### The minimum direct gap across crystals that contain gallium and the search for a chosen value

The question addressed here is which of 11 crystals that contain gallium has a minimum direct gap of 3.7 eV, within 0.1 eV. The minimum direct gap is calculated with r2SCAN in VASP 6.6.1 for one candidate at a time. Previous calculations supply the mean nearest-neighbour distance of all candidates considered here, which are listed in the following table.

```
candidate	structure	mean nearest-neighbour distance (Å)
Ga2InP3	I-4m2	2.4016
Hf2NbGaO8	I-4	1.9190
Al3Ga3Sb2As4	Cm	2.4872
GaInBP3	Imm2	2.2428
Al3GaSb2AsP	Pm	2.4733
Sc2GaN3	P-3m1	2.1970
Al2GaInSb4	Cm	2.6815
MgScGaO4	R3m	1.9718
GaInN2	P-4m2	2.0198
BaHfGa2O6	P4/mmm	2.0525
Al4GaP5	Imm2	2.3671
```

Among crystals that contain gallium, a larger mean nearest-neighbour distance has mostly gone together with a smaller minimum direct gap in earlier results, which provides a guide for the search. The first candidate is Sc2GaN3, and its minimum direct gap is calculated to be 2.4 eV. With the value too low, the next choice is Hf2NbGaO8, which has a smaller mean nearest-neighbour distance of 1.9190 Å and gives 3.7 eV. Hf2NbGaO8 meets the target with 3.7 eV, and the search ends after two runs.